**Which share of Ge replaced by Si brings NiPd2PtGe4 (Pm) to the set lattice parameter b**

Target: a lattice parameter b of 3.4973 Å for NiPd2PtGe4 (Pm), within 0.0060 Å, to be reached by adjusting the share of Ge replaced by Si. Runs use PBEsol in Quantum ESPRESSO. Runs are possible only at 0, 25, 50, 75 and 100 %.

A first calculation at 50 % yields 3.5221 Å. Too high, with no direction known from one run. Second run at 100 %: 3.4710 Å. A linear estimate from the last two runs points to about 74 %. The closest available setting, 75 %, gives 3.4946 Å. Target reached within the tolerance after three runs, so no further runs are needed.